Picking one of the crystals that contain arsenic by its minimum direct gap

Task: among 14 crystals that contain arsenic, locate one whose minimum direct gap lies within 0.100 eV of 2.409 eV. Each candidate gets its own LAK calculation in VASP 6.6.1. We take structures that were relaxed beforehand with PBEsol, not with the method of these calculations.

The table below gives the mean atomic mass, known in advance, for each candidate.

| candidate | mean atomic mass (u) |
|---|---|
| AlGa5As6 (Pmm2) | 68.76 |
| K2NaAs (P6_3/mmc) | 44.03 |
| Ga2AsCl (Pmn2_1) | 62.45 |
| RbYMg4As4 (P2/m) | 57.13 |
| AlGa2AsP2 (P3m1) | 50.55 |
| CdAs2O6 (P-31m) | 39.81 |
| Al2AsP (Cm) | 39.96 |
| Al5Sb3As2 (I-4m2) | 65.00 |
| Al3Sb2As (P3m1) | 66.56 |
| In2BAsP2 (I-4m2) | 62.89 |
| In4As3P (R3m) | 89.38 |
| In7AsP6 (R3m) | 76.04 |
| LiAsO3 (R-3c) | 25.97 |
| Mg3As2 (Pn-3m) | 44.55 |

Among crystals that contain arsenic, a higher mean atomic mass mostly goes with a smaller minimum direct gap, according to earlier results. The search uses this to pick candidates.

1. The calculation for CdAs2O6, our first pick, gives 3.425 eV.
2. Above target, so a higher mean atomic mass is next: RbYMg4As4 (57.13 u) gives 1.389 eV.
3. A straight line through the last two results puts the target at a mean atomic mass of about 48.45 u. Of the candidates left, AlGa2AsP2 comes nearest (50.55 u) and gives 2.189 eV.
4. Linear estimate: a mean atomic mass of about 48.74 u. Nearest remaining candidate: Mg3As2 (44.55 u). Result: 1.722 eV.
5. The result for Mg3As2 moves away from the target, against the rule of thumb. So the mean atomic mass is not all that counts, and we continue. Since the value is too low, we try Al2AsP, which has a lower mean atomic mass (39.96 u). Result: 2.449 eV.

This crystal is the one the search looks for, so it stops here.